### Search over biaxial strain in the (001) plane for a target mean nearest-neighbour distance of In2Cu3Ag (Amm2)

Target: a mean nearest-neighbour distance of 2.712 Å (within 0.001 Å) for In2Cu3Ag (Amm2). The biaxial strain in the (001) plane is varied and each setting is calculated with MACE-MPA-0 in MACE. Calculations are available only at -1.2, 0, +1.2 and +2.4 %.

A first calculation at +1.2 % yields 2.718 Å.
The current result is too high, and stretching a crystal usually moves its atoms apart. The search therefore moves to 0 %. This gives 2.713 Å.
This is within the tolerance of the target, and the search ends after two runs.